At which biaxial strain in the (11-20) plane does the volume per atom of LiNbO2 (P6_3/mmc) come to 9.39 Å³, within 0.03 Å³? Calculations with PET-MAD-S 1.6, run in UPET, are used to answer this. No settings other than -2, -1, 0, +1 and +2 % are available for runs.

First, 0 % is tried, giving 9.56 Å³. The value so far is too high. Since stretching a crystal usually gives it more volume, −1 % was run next. It gave 9.41 Å³. The target of 9.39 Å³ is met within the tolerance. The search is complete after two runs.